Runs with rev-vdW-DF2 in VASP are used to determine the pressure at which NbCl3O (P4_2/mnm) has a lattice parameter c of 3.805 Å, within 0.003 Å. The settings open to calculation are limited to 0, 1.5, 3 and 4.5 GPa.

The initial calculation, at 0 GPa, returns 3.810 Å. At this stage the result is too high. It is known that pressure usually shortens the lattice parameters, so the search moved to 3 GPa, which gave 3.786 Å. The results at 0 GPa and 3 GPa bracket the target. A run at 1.5 GPa, which lies between them, gives 3.797 Å. No available setting reaches 3.805 Å within the tolerance. The adjacent settings 0 GPa and 1.5 GPa give results on either side of it. Setting 0 GPa is the closer, with 3.810 Å, and a linear estimate between the two gives about 0.6 GPa.